The aim was to find, among 9 films that contain lead, a crystal with an electron affinity of 1.992 eV within 0.060 eV. Calculations used PBE in GPAW, one candidate after another. The structures used here had been relaxed with PBEsol.

Earlier calculations provide the band gap for all candidates. The table lists them.

| candidate | crystal structure | film | band gap (eV) |
|---|---|---|---|
| PbS(110) | rock salt | 16.7 Å | 0.84 |
| Pb3SeS2(11-20) | P-3m1 | 8.4 Å | 1.23 |
| PbTe(001) | rock salt | 9.6 Å | 0.77 |
| PbSnS2(10-10) | R-3m | 4.8 Å | 0.90 |
| Cd3Ge5Pb2N10(11-20) | – | 8 Å, Pb at the surface | 0.48 |
| BaPbS2(11-20) | R-3m | 8.7 Å | 1.97 |
| SnPbSeS(11-20) | R3m | 8.4 Å | 0.93 |
| CaPbH4(100) | Pmn2_1 | 9.0 Å | 0.80 |
| SnPbTe2(11-20) | R-3m | 9.0 Å | 0.63 |

Among films that contain lead, a larger band gap mostly goes with a smaller electron affinity, according to earlier results. This trend guided the search.

1. For PbTe(001), the first candidate, the electron affinity is 3.680 eV.
2. The result exceeds the target. BaPbS2(11-20), with its larger band gap of 1.97 eV, gives 1.967 eV.

This is the crystal that was sought.